The question is which of 12 crystals of space group P-4m2 reaches a minimum direct gap of 2.380 eV, to within 0.080 eV. Each candidate is calculated separately with vdW-DF-cx, using SIESTA 5.4.2.

From earlier calculations, the volume per atom of every candidate is already known:

```json
[
  {"candidate": "Al2SbAs", "volume per atom (Å³)": 26.489},
  {"candidate": "Si3Sn", "volume per atom (Å³)": 23.906},
  {"candidate": "Si7Ge", "volume per atom (Å³)": 20.953},
  {"candidate": "HfTi3O8", "volume per atom (Å³)": 10.080},
  {"candidate": "ZrGeO4", "volume per atom (Å³)": 10.744},
  {"candidate": "ZrTiO4", "volume per atom (Å³)": 10.517},
  {"candidate": "Si7Sn", "volume per atom (Å³)": 22.212},
  {"candidate": "Si2GeSn", "volume per atom (Å³)": 24.766},
  {"candidate": "AgGaS2", "volume per atom (Å³)": 21.539},
  {"candidate": "RbTiCuN2", "volume per atom (Å³)": 16.502},
  {"candidate": "ZrHfO4", "volume per atom (Å³)": 11.135},
  {"candidate": "HfSn3O8", "volume per atom (Å³)": 11.622}
]
```

For crystals of space group P-4m2, earlier results give a useful rule: when the volume per atom is larger, the minimum direct gap is mostly smaller. The choice below follows this rule.

The first calculation is for ZrGeO4 and gives 0.801 eV. The value is short of the target, so a crystal with a smaller volume per atom comes next. For HfTi3O8, with 10.080 Å³, the result is 2.334 eV. No further crystals need to be checked, because this result is within the tolerance. This crystal is the one that was looked for.